## Finding a suitable volume per atom among crystals of space group I4/mcm

Among 13 crystals of space group I4/mcm, we search for one whose volume per atom equals 16.09 Å³ to within 0.50 Å³. Each candidate is calculated in turn with PBE in VASP 6.6.1. The known mean atomic mass of each candidate is shown below.

| candidate | mean atomic mass (u) |
|---|---|
| V4SiSb2 | 67.9 |
| LaCr2Cu4 | 71.0 |
| InAuTe2 | 141.7 |
| LuYO3 | 62.4 |
| NdFe4Co5Si4 | 55.3 |
| V4OsSb2 | 91.1 |
| Ta4FeGe3 | 124.7 |
| LiIn4Ni | 87.5 |
| Ta5Ge3 | 140.3 |
| Cr5B2P | 39.1 |
| GaBiO3 | 65.3 |
| Hf2Ni | 138.6 |
| Er5Ni2Bi | 145.3 |

For crystals of space group I4/mcm, earlier results indicate that the volume per atom is mostly larger where the mean atomic mass is higher. This relation helps in choosing which candidate to try. Starting with Cr5B2P, we obtain a volume per atom of 9.89 Å³. This is too low, so a crystal with a higher mean atomic mass is chosen next: V4OsSb2, with a mean atomic mass of 91.1 u. It gives 17.43 Å³. The last two results, joined by a straight line, point to a mean atomic mass of about 81.9 u. We take LiIn4Ni, whose mean atomic mass of 87.5 u is closest, and obtain 20.67 Å³. For LiIn4Ni, the value moved the wrong way despite its mean atomic mass, which shows that other factors play a part. The search goes on. Since the value is too high, we move to a crystal with a lower mean atomic mass, namely NdFe4Co5Si4 at 55.3 u. Its result is 12.43 Å³. A linear estimate from the last two results suggests a mean atomic mass near 69.6 u. The closest remaining candidate is LaCr2Cu4, with 71.0 u, which yields 16.83 Å³. From a linear estimate based on the last two results, the target should lie at a mean atomic mass near 68.4 u. The nearest remaining candidate, V4SiSb2 at 67.9 u, gives 16.31 Å³. That crystal meets the target within the tolerance, so the search concludes here, having taken six runs.